Screening crystals that contain antimony for a target Debye temperature

The question was which of 11 crystals that contain antimony had a Debye temperature of 242 K, within 6 K. The Debye temperature was calculated for one candidate at a time with PBE+D4 in CP2K. Earlier calculations had provided the mean nearest-neighbour distance for every candidate. These values are given in the following table.

```
candidate	structure	mean nearest-neighbour distance (Å)
Al2SbP	P-4m2	2.47
In3SbAsP	Cm	2.62
In3SbP2	P3m1	2.60
Al3InSb2As2	Amm2	2.56
Al4BiSb3	P-4m2	2.68
Al3BSb2As2	Amm2	2.37
Al3SbAsP	Cm	2.43
AlSb	zinc blende	2.67
Al2SbAs	P3m1	2.52
GaSb	zinc blende	2.66
In4SbAsP2	P-4m2	2.62
```

Earlier results for crystals that contain antimony showed that those with a larger mean nearest-neighbour distance mostly had a lower Debye temperature, and this guided the choice of candidates.

First, GaSb was calculated, with a result of 216 K. To bring the value up, the search moved to a smaller mean nearest-neighbour distance: In3SbAsP, with 2.62 Å, gave 231 K. A straight line through the last two results placed the target at a mean nearest-neighbour distance of about 2.59 Å. Of the remaining candidates, In3SbP2 came nearest, with 2.60 Å, and gave 238 K. This was the crystal that had been sought, and the search ended there.